## Finding the biaxial strain in the (0001) plane that gives LiNbF6 (R-3) the volume per atom we want

The question here is at which biaxial strain in the (0001) plane the volume per atom of LiNbF6 (R-3) reaches 14.519 Å³, within 0.060 Å³. We'll answer it with PBEsol calculations in VASP 6.6.1. We can only run it at -3, -2, -1 and 0 %, so those are the settings to pick from.

Starting at 0 %, we get 14.919 Å³. The value so far is too high, and we know that stretching a crystal usually gives it more volume. That points us to −1 %, which gives 14.643 Å³. The last step went the right way but not far enough, so we go further, to −3 %. That gives 14.105 Å³. With the target between the runs at −3 % and −1 %, −2 % is the natural next step. It gives 14.362 Å³. The target of 14.519 Å³ lies between the results for −2 % and −1 %, which are neighbouring settings, but neither one is within the tolerance. The closer of the two is −1 %, at 14.643 Å³. A straight line between the two results would hit the target at about −1.4 %.